We want the strain along [001] under uniaxial stress at which TiO2 (rutile) has a uniaxial stress of −3.07 GPa, to within 0.60 GPa, and we find it with PET-MAD-S 1.6 calculations in UPET 0.3.1. The possible settings are -1.5, -0.75, +0.75 and +1.5 %. Runs at other values are not an option.

We start at +0.75 % and get 2.61 GPa. Physics gives a clear hint here, since more stretching needs more tensile stress. As the value so far is too high, the next step is −1.5 %, which yields −6.14 GPa. Drawing a straight line through the last two results puts the target near −0.71 %. We take −0.75 %, the closest setting on offer, and get −3.08 GPa. This is close enough to the target of −3.07 GPa, and the search stops.